The question here is at which pressure the lattice parameter a of Pt3Sn (Cu3Au type) reaches 3.995 Å, within 0.002 Å, and we answer it with r2SCAN calculations in VASP. We're limited here, because the only settings available for a run are 0, 2, 4 and 6 GPa.

The first run is at 0 GPa, and it comes out at 4.030 Å. What we have so far is too high. Physics helps here: pressure usually shortens the lattice parameters. Following that, the next setting is 2 GPa, and it gives 4.018 Å.

Following a straight line through the last two results lands us near 5.8 GPa. Running at the closest setting, 6 GPa, we get 3.996 Å. So we have hit the target of 3.995 Å within the tolerance, and it took three runs in total.